# Picking one of the crystals that contain antimony by its minimum optical phonon frequency

Among 11 crystals that contain antimony, which one reaches a minimum optical phonon frequency of 141.23 cm⁻¹, within 5.00 cm⁻¹? We calculate the minimum optical phonon frequency with r2SCAN in VASP, candidate by candidate. The bulk modulus of every candidate is known from earlier calculations. Here they are.

| candidate | bulk modulus (GPa) |
|---|---|
| Ni3Sb (Cu3Au type) | 186.8 |
| In4SbP3 (P-43m) | 60.7 |
| ScPtSb (half-Heusler) | 124.4 |
| ScPdSb (half-Heusler) | 108.9 |
| KSnSb (P6_3mc) | 23.9 |
| PtSb2 (Pa-3) | 118.5 |
| Al3SbAsP (Cm) | 72.4 |
| Ga3SbAsP (Cm) | 69.5 |
| Al4SbAs2P (P3m1) | 72.2 |
| InAlSb2 (P3m1) | 49.2 |
| InNiSb (half-Heusler) | 95.4 |

For crystals that contain antimony, bulk modulus and minimum optical phonon frequency tend to rise together. A higher bulk modulus mostly means a higher minimum optical phonon frequency. This trend steers the search.

The first candidate is ScPdSb. Its minimum optical phonon frequency comes out as 167.63 cm⁻¹. The result is too high. InNiSb has a lower bulk modulus, namely 95.4 GPa. It comes out at 140.20 cm⁻¹. This is the crystal we wanted. No further candidates are needed.